## Finding the thickness of a film with (11-20) faces that gives Al2AsP (P3m1) a chosen ionisation energy

Calculations with PBEsol in VASP 6.6.1 are used to find out at which thickness of a film with (11-20) faces the ionisation energy of Al2AsP (P3m1) equals 5.846 eV, within 0.020 eV. Only the following settings are available for runs: 3.9, 7.9, 11.8 and 15.7 Å.

The first run, at 15.7 Å, gives 5.426 eV.

An initial calculation at the limit of the range gave a value below the target. Only settings in one direction are therefore left, and 7.9 Å follows with 5.696 eV.

The last step went the right way but not far enough, so we go further, to 3.9 Å. This gives 5.858 eV.

Since this is within the tolerance, the search is finished after three runs.